Selection from crystals that contain sulfur by Debye temperature

The task is to find, among 15 crystals that contain sulfur, a crystal with a Debye temperature of 438 K, within 9 K. Candidates are calculated one at a time with PBEsol in VASP.

For each candidate, the volume per atom from previous calculations is given in the table below.

```
candidate      structure  volume per atom (Å³)
PbSbS2Br            C2/m                  27.5
Mg4CdSe3S2         I-4m2                  25.0
Hg4Se3S             P3m1                  28.2
Na3LuY2S6           C2/m                  21.8
Zn3Be3Te2Se3S       P31m                  20.8
NiS            rock salt                  12.6
GaTlCu2S4          I-42m                  19.9
Li3TaS4            P-43m                  27.3
InCd2CuS4          I-42m                  22.7
Zn5TeSeS3            R3m                  21.5
Cd2SnSe2S           I4mm                  22.8
Cd5Se4S              R3m                  27.5
HfGeS             P4/nmm                  16.9
La3PbS4            Pm-3m                  24.8
Be2InCuS4          I-42m                  17.3
```

Earlier results for crystals that contain sulfur show that a larger volume per atom mostly comes with a lower Debye temperature. This trend guides the choice of candidates. The calculation for PbSbS2Br, chosen first, gives a Debye temperature of 183 K. Too low. Moving to a smaller volume per atom, the next candidate is NiS (12.6 Å³), with a result of 434 K. The search ends here, since this crystal meets the target within the tolerance.